The aim is to find the pressure at which the density of SrTiO3 (cubic perovskite) reaches 5.160 g/cm³, within 0.008 g/cm³. Calculations with rigid-ion Morse in LAMMPS answer this. Runs were possible only at the settings 0, 1.5, 3 and 4.5 GPa.

We begin at 0 GPa. The result is 5.048 g/cm³. The value obtained so far is too low. Since pressure raises the density, the search moves to 1.5 GPa. This run gives 5.092 g/cm³. A straight line through the last two runs reaches the target at about 3.8 GPa. The nearest available setting is 4.5 GPa. It gives 5.176 g/cm³. The results at 1.5 GPa and 4.5 GPa bracket the target. So 3 GPa, which lies in between, is tried next. The result is 5.135 g/cm³. No setting meets the target of 5.160 g/cm³. The neighbouring settings 3 GPa and 4.5 GPa give results on either side of it, but neither lies within the tolerance. The closer of the two is 4.5 GPa, with 5.176 g/cm³. A straight line between the two results reaches the target at about 3.9 GPa.